We search 11 crystals that contain selenium for a crystal with a band gap of 2.27 eV, accepting deviations up to 0.10 eV. Each candidate is calculated separately with PBE0 in PySCF 2.15.1. The crystal structures were taken from an earlier relaxation with PBE.

The candidates are listed below together with their mean atomic mass, which is known beforehand.

| candidate | structure | mean atomic mass (u) |
|---|---|---|
| ZnCdSe2 | P-4m2 | 83.93 |
| Cd4TeSe3 | P-43m | 101.77 |
| PbSe | P6_3/mmc | 143.09 |
| Li2Se | antifluorite | 30.95 |
| AgBiSe2 | R-3m | 118.70 |
| ZnHgSe2 | R3m | 105.98 |
| TaCu3Se2S2 | Cmm2 | 74.21 |
| Hg4Te3Se | P-43m | 158.02 |
| ZnHgSeS | R3m | 94.25 |
| TeSe5 | C2 | 87.08 |
| KInSe2 | I-42d | 77.97 |

For crystals that contain selenium, earlier results indicate that a higher mean atomic mass mostly comes with a smaller band gap, so the next candidate is picked accordingly.

As the first candidate we take Cd4TeSe3. Its band gap comes out at 1.83 eV. To raise the value toward the target, a crystal with a lower mean atomic mass is chosen next: TeSe5, at 87.08 u, which gives 2.07 eV. From the last two results on a straight line, the target lies at about 74.84 u in mean atomic mass. The run on TaCu3Se2S2 (74.21 u) gives 3.43 eV. The straight line through the last two results hits the target near 85.19 u in mean atomic mass. Of the crystals left, ZnCdSe2 is nearest, with 83.93 u. It comes out at 2.18 eV. This crystal thus meets the target within the tolerance, which concludes the search after four runs.